The question is at which pressure the electronic permittivity of CaMg3Se4 (Cm) equals 4.65, to within 0.03. It is answered by PBEsol calculations carried out in the unnamed code. Runs are available only at the following settings: 0, 1, 2 and 3 GPa.

The initial calculation at 2 GPa yields 5.21.

Since the value exceeds the target and a single point gives no slope, a run at 1 GPa follows. Result: 5.19.

Moving further in the same direction, to 0 GPa, gives 4.64.

At 0 GPa, with 4.64, the condition is fulfilled, and the search ends after three runs.

The exact target value of 4.65 lies at about 0.02 GPa, according to interpolation between runs.

The table records each run in the sequence in which it was performed.

```
pressure (GPa)  electronic relative permittivity
2                                           5.21
1                                           5.19
0                                           4.64
```